Reaching a target mean nearest-neighbour distance in ZnTe (wurtzite) by adjusting the pressure

The question is at which pressure the mean nearest-neighbour distance of ZnTe (wurtzite) reaches 2.5427 Å, within 0.0030 Å. Calculations with LDA in SIESTA are used to answer it. No settings other than 0, 1.5, 3 and 4.5 GPa can be run.

Starting at 3 GPa, the calculation returns 2.5591 Å.

The value so far is too high. It is known that pressure usually brings the atoms closer together. The next run therefore uses 4.5 GPa, which gives 2.5427 Å. With this value the target is reached within the tolerance. The search is complete.